Looking for a target minimum direct gap among crystals of space group I-42d

The question here is which of 10 crystals of space group I-42d has a minimum direct gap of 4.219 eV, within 0.100 eV. We calculate the minimum direct gap for one candidate at a time with LDA in GPAW. We relaxed the structures with PBEsol first and then ran the calculations on them. Here are the candidates with their known mean atomic mass:

| candidate | mean atomic mass (u) |
|---|---|
| Mg2SiO4 | 20.1 |
| GaAgTe2 | 108.2 |
| Mg2SnO4 | 33.0 |
| RbInS2 | 66.1 |
| CuBS2 | 34.6 |
| InAlN2 | 42.5 |
| Mg2GeO4 | 26.5 |
| CsInS2 | 78.0 |
| BeSnAs2 | 69.4 |
| LiInSe2 | 69.9 |

The choice is guided by a trend seen in earlier results for crystals of space group I-42d: the ones with a higher mean atomic mass mostly have a smaller minimum direct gap. The first candidate is LiInSe2, and its minimum direct gap comes out as 1.478 eV. The result is below the target, so we move to a lower mean atomic mass and try Mg2SiO4, at 20.1 u. It gives 4.699 eV. A linear estimate based on the last two results lands at a mean atomic mass of about 27.5 u. The nearest remaining candidate, Mg2GeO4 (26.5 u), gives 3.263 eV. The search ends here. From the numbers so far and the rule guiding the search, the crystal we want needs a mean atomic mass somewhere between 20.1 u and 26.5 u. None of the candidates still untested falls in that range, so we are stopping. The best we saw was Mg2SiO4, with 4.699 eV.